## Elastic constant C11 across crystals of space group P-6m2: locating a target value

The candidates are 11 crystals of space group P-6m2, and the target is an elastic constant C11 of 375.5 GPa, within 10.0 GPa. Calculations with rev-vdW-DF2 in Quantum ESPRESSO treat them one at a time.

Earlier calculations give the volume per atom of each candidate, listed in the table below.

\begin{tabular}{lr}
\hline
candidate & volume per atom (Å³) \\
\hline
GaN & 13.68 \\
WMoS4 & 17.99 \\
WMoSe4 & 20.53 \\
MoTeSe & 22.97 \\
TaWTe4 & 26.59 \\
GaBAsN & 16.26 \\
GaP & 23.29 \\
BP & 16.08 \\
BSb & 23.05 \\
BN & 8.87 \\
WMoTe2Se2 & 22.99 \\
\hline
\end{tabular}

Earlier results for crystals of space group P-6m2 show that those with a larger volume per atom mostly have a lower elastic constant C11, and this guides the choice of candidates. Calculation starts with GaN, whose elastic constant C11 comes out at 397.8 GPa. With the result above the target, the search moves to a larger volume per atom and takes BP (16.08 Å³), which gives 400.2 GPa. The result for BP moved away from the target, against the rule of thumb, so the volume per atom is not all that matters. The search continues. The next candidate, GaBAsN, has a larger volume per atom of 16.26 Å³, chosen because the last result was too high. Its result is 371.4 GPa. With this result the crystal sought is found, and no further candidates are examined.